**Finding the biaxial strain in the (0001) plane at which B2PN (R3m) reaches a target volume per atom**

Calculations with LDA in VASP are used to find the biaxial strain in the (0001) plane that brings the volume per atom of B2PN (R3m) to 8.338 Å³, within 0.020 Å³. Calculations can be done at -2.4, -1.6, -0.8 and 0 % and at no other setting.

At −2.4 %, the first run gives 8.212 Å³. It is known that stretching a crystal usually gives it more volume. With the current value too low, the search continues at −0.8 %, which yields 8.440 Å³. A straight line through the two latest results crosses the target near −1.52 %. The closest available setting is −1.6 %, and it yields 8.324 Å³. The result lies close enough to 8.338 Å³, so the search stops after three runs.